## Exercise: the maximum zone-centre phonon frequency without LO shift of LiFeP (P4/nmm) as a function of the strain along [001] under uniaxial stress

For LiFeP (P4/nmm), we look for the strain along [001] under uniaxial stress at which the maximum zone-centre phonon frequency without LO shift comes to 424.9 cm⁻¹, allowing a deviation of 0.6 cm⁻¹. Each run uses PBEsol in the unnamed plane-wave code. Calculations are available only at the following settings: -3, -1.5, 0, +1.5 and +3 %.

We begin at −3 % and obtain 437.1 cm⁻¹. Our first choice was an extreme setting, and it produced a value that is too high. Only one side of the range is left to search. Running 0 % gives 423.7 cm⁻¹. The results at −3 % and 0 % bracket the target. At −1.5 %, in between, we obtain 425.1 cm⁻¹. This is within the tolerance, so the search ends. By interpolation, the setting for exactly 424.9 cm⁻¹ is about −1.29 %.